The question is which pressure gives SrNi2Ge2 (I4/mmm) a density of 6.869 g/cm³, within a tolerance of 0.030 g/cm³. Each step is a calculation with PBE, carried out in Quantum ESPRESSO 7.5. Because runs can only be performed at 0, 3, 6 and 9 GPa, the question comes down to choosing among these settings.

Starting at 3 GPa, the calculation returns 6.650 g/cm³. It is known that pressure raises the density. Since the value found so far is too low, the search shifts accordingly to 9 GPa, where the result is 7.040 g/cm³. On a linear estimate, the target lies at about 6.4 GPa. The nearest setting that can be used is 6 GPa, and it gives 6.857 g/cm³. This is within the tolerance of the target value, so no further runs are needed.

The table below lists every run described above, in the order in which it was carried out.

| pressure (GPa) | density (g/cm³) |
|---|---|
| 3 | 6.650 |
| 9 | 7.040 |
| 6 | 6.857 |